The task is to find the biaxial strain in the (110) plane at which Sc2AlN3 (I4/mmm) has a band gap of 0.330 eV, within 0.004 eV, using PBE in Quantum ESPRESSO 7.5. Calculations are available only at the following settings: -2.4, -1.2, 0, +1.2 and +2.4 %.

At 0 %, the first run yields 0.317 eV. The result lies below the target, and one run cannot show which way to move. The run at +1.2 % gives 0.338 eV. The search ends without a setting that meets the target. The settings 0 % and +1.2 % are adjacent, and their results enclose 0.330 eV, yet both lie outside the tolerance. Of the two, +1.2 % comes closest with 0.338 eV. Interpolating linearly gives about +0.7 %.